# Finding the biaxial strain in the (0001) plane that gives ZnCdTeSe (P3m1) a target band gap

We ask at which biaxial strain in the (0001) plane the band gap of ZnCdTeSe (P3m1) reaches 0.370 eV, within 0.004 eV. We answer this with r2SCAN calculations in VASP. Structural relaxation preceded these calculations and used PBEsol. Calculations are available only at -1, -0.5, 0, +0.5 and +1 %.

We start at +1 %. This gives 0.412 eV. A value that is too high results from the first, extreme setting. Only the settings on one side stay in play. 0 % follows and gives 0.369 eV. With this result inside the tolerance, the search stops.